### Search over biaxial strain in the (001) plane for a target volume per atom of LuAlNiRe (F-43m)

Target: a volume per atom of 15.709 Å³ (tolerance 0.020 Å³) for LuAlNiRe (F-43m), to be reached by adjusting the biaxial strain in the (001) plane. Method PBEsol, code CP2K. The available settings are 0, +1.2, +2.4 and +3.6 %, and runs at any other setting are not possible.

The first run, at 0 %, gives 15.392 Å³.

The current value is too low. Since stretching a crystal usually gives it more volume, the next run uses +2.4 %, which gives 15.699 Å³.

This is within the tolerance, and the search ends after two runs.